To find which of 10 crystals of space group R-3m has a density of 5.51 g/cm³ within 0.30 g/cm³, I calculated the candidates one by one using VASP 6.6.1 at the r2SCAN level.

The candidates and their known mean atomic masses are as follows.

\begin{tabular}{lr}
\hline
candidate & mean atomic mass (u) \\
\hline
NbMo3 & 95 \\
Co3RuSi8 & 42 \\
CaNi4O8 & 31 \\
NaPF4 & 22 \\
InBiSe2 & 120 \\
NbAg & 100 \\
Al6C3N2 & 21 \\
Ni2PtSi4 & 61 \\
TiSiN2 & 26 \\
CdGeN2 & 53 \\
\hline
\end{tabular}

Earlier results for crystals of space group R-3m show that those with a higher mean atomic mass mostly have a higher density, and I used this to guide the choice. I began with Al6C3N2, which gave 3.05 g/cm³. The value was too low. Ni2PtSi4 has a higher mean atomic mass (61 u) and gave 7.44 g/cm³. From the last two results, a linear estimate pointed to a mean atomic mass of about 43 u. Among the remaining candidates, Co3RuSi8 was closest, with 42 u, and its result was 5.32 g/cm³. Its value matches the target of 5.51 g/cm³ within the tolerance, so this is the crystal I was looking for.